Which shear strain between [001] and [100] gives SrTi2PbO6 (Pmm2) a band gap of 2.065 eV, within 0.005 eV? We address this with LDA calculations in VASP. Before computing these properties, we relaxed each structure with r2SCAN. Calculations are available only at 0, +1.5, +3 and +4.5 %.

Our first run uses 0 % and returns 2.006 eV. The opening run, at an extreme setting, returns too low a value. This leaves settings on one side only. With +3 %, the result is 2.063 eV. The target, 2.065 eV, is thus met within the tolerance. In total the search took two runs.